From a set of 9 crystals that contain tin, a crystal with a longitudinal speed of sound of 4.4 km/s is sought, with a tolerance of 0.1 km/s. The longitudinal speed of sound is computed for one candidate at a time using PET-MAD-S 1.6 in UPET 0.3.1.

The table below gives the known mean atomic mass of every candidate.

```
candidate           mean atomic mass (u)
ZrSi3GeSnN8 (R3m)                  34.21
Si8GeSn6C (Cm)                     63.85
SnPb4Se5 (I4/mmm)                 134.24
Nb6SnPb (Pm-3)                    110.42
Ag3Au3Sn2 (Pmn2_1)                143.99
Ba2Sn2N3F3 (Cm)                    61.11
GeSnTeS (Cm)                       87.75
Si3Ge2Sn3 (Cm)                     73.21
SiSn2Pb (P-4m2)                   118.18
```

For crystals that contain tin, previous results indicate that the longitudinal speed of sound is mostly lower where the mean atomic mass is higher. The next candidate is chosen on this basis.

The first calculation is carried out for Si8GeSn6C and yields a longitudinal speed of sound of 5.0 km/s.

Since the result exceeds the target, the next candidate should have a higher mean atomic mass. GeSnTeS, at 87.75 u, is selected and yields 2.9 km/s.

A linear estimate from the two most recent results puts the target near a mean atomic mass of 70.68 u. The nearest remaining candidate is Si3Ge2Sn3 (73.21 u), which yields 4.6 km/s.

No candidate remains to be evaluated within the expected interval. The results obtained and the selection rule place the mean atomic mass of the wanted crystal between 73.21 u and 87.75 u, and no untried candidate lies there. The nearest value found was 4.6 km/s, for Si3Ge2Sn3.